Screening crystals of space group I-4m2 for a given elastic constant C11

Here 10 crystals of space group I-4m2 are screened for an elastic constant C11 of 97 GPa, within 20 GPa. The elastic constant C11 of each candidate is computed separately with PBEsol in the unnamed plane-wave code.

The mean nearest-neighbour distance of each candidate is known from earlier calculations. The following table lists these values.

```
candidate,mean nearest-neighbour distance (Å)
MgZn2Hg2Te5,2.710
TiAl2Ir,2.735
MgHg4S5,2.515
In2CuAsTe2,2.598
ZrTi2WC4,2.174
TiCuAgRu,2.548
ZrTi2WSi4,2.514
TaWO4,1.989
ZrTi2WGe4,2.557
CaCoNiGe2,2.478
```

Earlier results for crystals of space group I-4m2 point to a relation between mean nearest-neighbour distance and elastic constant C11. A larger mean nearest-neighbour distance mostly comes with a lower elastic constant C11. The search is guided by this relation.

The first calculation is for ZrTi2WC4. It yields an elastic constant C11 of 623 GPa. Since the result lies above the target, a crystal with a larger mean nearest-neighbour distance is taken next: MgZn2Hg2Te5, at 2.710 Å, which gives 70 GPa. Since the result is too low, In2CuAsTe2 is chosen next for its smaller mean nearest-neighbour distance of 2.598 Å. It yields 87 GPa. This value is within the tolerance. The search thus ends after three runs with this crystal.